# Among crystals that contain germanium: which crystal has the minimum direct gap we need

We have 12 crystals that contain germanium to choose from. We want one with a minimum direct gap of 0.79 eV, give or take 0.04 eV. Each candidate is calculated in turn with LDA (VWN) in FLEUR. We did not relax the structures with the same method. That step was done with r2SCAN+rVV10.

For each candidate we already know the mean atomic mass. The table lists it.

```
candidate          mean atomic mass (u)
GeSnSeS (P2_1/m)                   75.6
Ge2Sb2Te5 (P-3m1)                 114.1
Ge2SeS (Pmn2_1)                    64.1
CdGeO2 (P4/nmm)                    54.3
PdGeS3 (C2/m)                      55.0
Ge2P2Te5 (P-3m1)                   93.9
GeBi2Se4 (R3m)                    115.2
GeBiSb3Te7 (P3m1)                 128.3
CdGeO2 (P4mm)                      54.3
Ge2Bi2Te5 (P-3m1)                 133.5
GeSe (Pnma)                        75.8
Ge4Te3Se (Pm)                      94.0
```

Among crystals that contain germanium, a higher mean atomic mass mostly goes with a smaller minimum direct gap, according to earlier results. That helps us pick the next candidate.

First candidate: GeBi2Se4. Its minimum direct gap is 0.44 eV. This is too low, so we go to a crystal with a lower mean atomic mass. That is Ge2P2Te5, with 93.9 u. Its result is 0.27 eV. This is further from the target than before, even though Ge2P2Te5 was chosen by the rule of thumb. Clearly the mean atomic mass is not the only thing that matters. We keep going. We are below the target. So we look for a lower mean atomic mass. Ge2SeS, at 64.1 u, gives 1.01 eV. From the last two results, a straight line points to a mean atomic mass of roughly 73.0 u. We take GeSnSeS, with 75.6 u, as the closest. It gives 0.89 eV. This is too high, so we go to a crystal with a higher mean atomic mass. That is GeSe, with 75.8 u. Its result is 0.77 eV. This is the crystal we were looking for.